The strain along [1-100] under uniaxial stress needed for a given mean nearest-neighbour distance of Pr2O3 (P-3m1)

To find the strain along [1-100] under uniaxial stress at which Pr2O3 (P-3m1) has a mean nearest-neighbour distance of 2.327 Å within 0.002 Å, runs at several settings are calculated with PBE in the unnamed plane-wave code. Calculations are available only at -4.5, -3, -1.5 and 0 %.

The calculation at −3 %, the first in the series, gives 2.341 Å. The value found up to this point is too high. Stretching a crystal usually moves its atoms apart, so the search moves to −4.5 %, where the result is 2.326 Å. Since the value is now within the tolerance, no further runs are needed. The search took two runs in all.